The task is to find the thickness of a film with (001) faces at which MgS (rock salt) has a mean nearest-neighbour distance of 2.5783 Å, to within 0.0007 Å. Calculations with PET-OMat-S, performed in UPET, provide the answer. Only the settings 7.8, 10.4, 12.9 and 15.5 Å can be used in the calculations.

Starting at 7.8 Å, the value comes out as 2.5634 Å. An extreme setting was tried first. Its result falls short of the target, which leaves settings on one side only. Next: 12.9 Å, with 2.5731 Å. The last step went in the right direction but not far enough, so the next run is made further on, at 15.5 Å. It gives 2.5784 Å. Since this is within the tolerance, the search is complete.